# Mg2PN3 (Cmc2_1): setting the distance to the site's neighbours by means of the share of Mg replaced by Sb

A search was made for the share of Mg replaced by Sb at which the distance to the site's neighbours of Mg2PN3 (Cmc2_1) equals 2.5191 Å to within 0.0200 Å, using HSE06 as implemented in the unnamed code. Only the settings 0, 6.25, 12.5 and 25 % can be examined, as the runs are restricted to these values.

Starting at 12.5 %, the calculation gives 2.4385 Å. The result lies below the target. To find out which way to go, a further run at 25 % was performed, which gives 2.5127 Å. That result falls within the tolerance, which brought the search to an end.